Runs with r2SCAN+D3(BJ) in VASP were used to locate the pressure at which the mean nearest-neighbour distance of ZnGa2SiO6 (P-6m2) equals 1.796 Å to within 0.001 Å. Calculations can only be done at 0, 2, 4 and 8 GPa.

I started at 0 GPa, which gives 1.810 Å.
So far the value is too high. The next setting follows from the fact that pressure usually brings the atoms closer together, which points to 4 GPa. Its result is 1.803 Å.
Drawing a straight line through the last two results gives roughly 8.0 GPa. The next run is at 8 GPa, the nearest available setting, and gives 1.796 Å.
This is close enough to 1.796 Å, and the search ends after three runs.